We look for a band gap of 1.596 eV, within 0.200 eV, among 14 crystals that contain silicon. Each candidate is calculated separately. The method is HSE06, the unnamed program. Before these calculations, all structures had been relaxed with PBE.

Each candidate's mean atomic mass is known in advance. It is listed below.

| candidate | structure | mean atomic mass (u) |
|---|---|---|
| SiGe3Sn4O16 | Imm2 | 40.70 |
| SiSn3O8 | Pmmm | 42.68 |
| YScSi2O7 | C2 | 27.46 |
| Mg4SiSn3N8 | R3m | 37.09 |
| SiGeSn2 | P-4m2 | 84.53 |
| SiC | R-3m | 20.05 |
| ZrSiO4 | P2/c | 30.55 |
| Zr2HfSiO8 | Amm2 | 43.08 |
| ZrSiO4 | Cmmm | 30.55 |
| SiGe2Sn3N8 | Cm | 45.82 |
| SiO2 | C222_1 | 20.03 |
| SnSiO4 | Immm | 35.13 |
| SiGe2SnO8 | Pmmm | 35.00 |
| Mg4SiGeO8 | I-4 | 23.28 |

Earlier results for crystals that contain silicon show a pattern. Those with a higher mean atomic mass mostly have a smaller band gap. We use this to choose the next candidate.

We begin with SnSiO4 and obtain 3.756 eV.

This lies above the target. So we move to a higher mean atomic mass. SiGe2Sn3N8 has 45.82 u and gives 1.594 eV.

It is within the tolerance, so the search ends with this crystal.